Tuning the minimum direct gap of AlGa2InO6 (P-3m1) through the biaxial strain in the (0001) plane

The minimum direct gap of AlGa2InO6 (P-3m1) should come to 2.172 eV, within 0.009 eV. I searched for the biaxial strain in the (0001) plane that does this, using PBEsol+D3 in SIESTA. Before these runs, the structures were relaxed with a different method, PBEsol. The calculations can only be done at -1, -0.5, 0, +0.5 and +1 %, so those are the values to pick from.

The first run, at -1 %, gave 2.256 eV. My first run was at an end of the range. The value came out too high. That leaves settings on one side only, so I moved to -0.5 %. It gives 2.211 eV. Drawing a straight line through the last two points gives about -0.07 %. The closest I could run was 0 %, which gave 2.167 eV. This lies within the tolerance of the target. The search took three runs.